Finding a crystal with a chosen band gap among crystals of space group R3m

Which of 10 crystals of space group R3m has a band gap of 1.2 eV, within 0.1 eV? To answer this, candidates are calculated one after another with WC in SIESTA. All structures used here had first been relaxed with HSE06. The following table gives the known mean atomic mass of each candidate.

| candidate | mean atomic mass (u) |
|---|---|
| Zn2Hg2SeS3 | 88 |
| Mg2Zn3TeSe4 | 69 |
| Ga4CdSb4Se | 96 |
| Zn2Cd2SeS3 | 66 |
| Sc4ZnAs4S | 58 |
| InHgPSe | 106 |
| ZnGa4As4S | 68 |
| ZnAl4As4S | 51 |
| ZnIn4As4S | 86 |
| Mg2Zn2SeS3 | 44 |

Earlier results for crystals of space group R3m show that those with a higher mean atomic mass mostly have a smaller band gap. This was used to guide the choice of the next candidate. Starting with ZnIn4As4S, the calculated band gap is 0.0 eV. Because this is too low, we move to a lower mean atomic mass and calculate ZnAl4As4S, whose mean atomic mass is 51 u. This gives 1.4 eV. A linear estimate from the last two results points to a mean atomic mass of about 56 u. The closest remaining candidate is Sc4ZnAs4S, with 58 u, which gives 1.3 eV. This is within the tolerance, and the search ended after three runs with this crystal.